This section determines the share of Ti replaced by Zr at which MgTi2O5 (Cmcm) has a maximum zone-centre vibration frequency of 788.5 cm⁻¹, within 3.0 cm⁻¹, using r2SCAN in the unnamed plane-wave code. At present, runs can be set up at 0, 25, 50, 75 and 100 % only.

The search begins at 25 %, which gives 776.7 cm⁻¹. With the value below the target and only one run so far, a second run at 0 % is needed. It yields 790.2 cm⁻¹. This lies within the tolerance, and the search ends here.